**Finding the biaxial strain in the (10-10) plane that gives Si (P6_3/mmc) a chosen mean nearest-neighbour distance**

We want the biaxial strain in the (10-10) plane that brings the mean nearest-neighbour distance of Si (P6_3/mmc) to 2.316 Å, to within 0.001 Å. Calculations with LDA in CP2K are used to find it. In this workflow the setting can take the values -1, -0.5, 0, +0.5 and +1 % and nothing in between.

At 0 %, the first calculation gives 2.329 Å. So far the result is too high, and stretching a crystal usually moves its atoms apart. The search therefore moves to -1 %, on the side that corrects this, and obtains 2.316 Å. This meets the target within the tolerance, and the search is complete after two runs.